**Looking through crystals of four elements for a given maximum zone-centre phonon frequency without LO shift**

The question is which of 10 crystals of four elements has a maximum zone-centre phonon frequency without LO shift of 1131 cm⁻¹, within 20 cm⁻¹. I calculated the maximum zone-centre phonon frequency without LO shift for one candidate at a time, with r2SCAN+rVV10 in VASP. The candidates and their known mean atomic mass:

```
candidate  structure  mean atomic mass (u)
WSnSe2S2        P3m1                  87.4
PtSiSnC          R3m                  88.5
GaInTeSe       P-3m1                  97.8
Ba2TiPbO6     P4/mmm                  62.6
ZrHfSeS3        P3m1                  74.1
MgCdHgS3        P3m1                  72.2
In4TeSe2S       P3m1                  97.1
InBSbP           R3m                  69.6
RbMgBO3     P6_3/mmc                  28.1
HfSnSe2S2       P2/m                  86.5
```

Among crystals of four elements, a higher mean atomic mass mostly goes with a lower maximum zone-centre phonon frequency without LO shift. That is what earlier results show. It guided my choice here.

The first candidate is Ba2TiPbO6. Its maximum zone-centre phonon frequency without LO shift comes out as 725 cm⁻¹. This falls short. RbMgBO3 has a lower mean atomic mass, 28.1 u, so I tried it next. It gives 1133 cm⁻¹. So this is the crystal that meets 1131 cm⁻¹.